Finding the biaxial strain in the (001) plane that gives SiGe (Iba2) the volume per atom I want

To find the biaxial strain in the (001) plane at which SiGe (Iba2) has a volume per atom of 19.417 Å³ (within 0.050 Å³), I ran a series of PBEsol calculations with GPAW. Runs are only possible at 0, +1.2, +2.4 and +3.6 %, so the answer has to come from one of those settings.

At +1.2 %, the first result is 19.723 Å³.

Because stretching a crystal usually gives it more volume, a result that is too high points toward 0 %. Running that setting gives 19.394 Å³.

That is within the tolerance of the target, so the search stops here.

Between the runs, an interpolation puts the exact value of 19.417 Å³ at roughly +0.08 %.